The volume per atom of LaFeSi (P4/nmm) depends on the strain along [001] under uniaxial stress, and PBEsol runs in VASP are used to find where it reaches 18.93 Å³, within 0.03 Å³. Calculations can be performed at -4.5, -3, -1.5 and 0 % only.

The initial run is made at 0 % and gives 19.15 Å³. -1.5 % is chosen next because the value is too high and stretching a crystal usually gives it more volume. The calculation returns 18.95 Å³. This value is close enough to the target, and the search stops here.